At what strain along [100] under uniaxial stress does the volume per atom of ZrTi3Si8 (C222) come to 14.61 Å³ (within 0.02 Å³)? To find out, we ran PET-OMat-S calculations in UPET. Runs can only be done at the following settings: -2, -1, 0, +1 and +2 %.

At 0 %, the first calculation gives 14.83 Å³. Running −2 % next gives 14.60 Å³. The choice of side comes from the fact that stretching a crystal usually gives it more volume, and the value before it was too high. With that, the result is inside the tolerance and no further runs are needed.